So, for Hf4CN3 (Cmmm), we're looking for the strain along [100] under uniaxial stress where the uniaxial stress comes out at 6.3 GPa, within 1.0 GPa. Each run is a PBEsol calculation in VASP. The runs available to us cover -3, -1.5, +1.5 and +3 %, and nothing in between.

We start at +3 % and get 12.2 GPa. Here is the reasoning. The value is too high, and more stretching needs more tensile stress. Following that, we pick −1.5 % and get −6.9 GPa. A linear estimate from the last two runs points to about +1.6 %. Taking the nearest available setting, +1.5 %, we get 6.4 GPa. Close enough to 6.3 GPa, and the search ends after three runs.